We determine the pressure at which the mean nearest-neighbour distance of ZnSiN2 (Pna2_1) reaches 1.787 Å, within 0.002 Å, using PBEsol calculations in Quantum ESPRESSO. Calculations are available only at 0, 5, 10, 15 and 20 GPa.

The calculation at 0 GPa, the starting point, gives 1.814 Å. It is known that pressure usually brings the atoms closer together. As the result was too high, the search moved to 5 GPa and obtained 1.802 Å.

Drawing a straight line through the last two results gives about 11.3 GPa for the target. At 10 GPa, the nearest setting available, the result is 1.791 Å. Since the last step approached the target without reaching it, we go further, to 15 GPa, and obtain 1.781 Å. Although 1.787 Å falls between the results for the adjacent settings 10 GPa and 15 GPa, neither lies within the tolerance. The closest result is 1.791 Å, from 10 GPa. A linear estimate between the two places the target at about 12.0 GPa.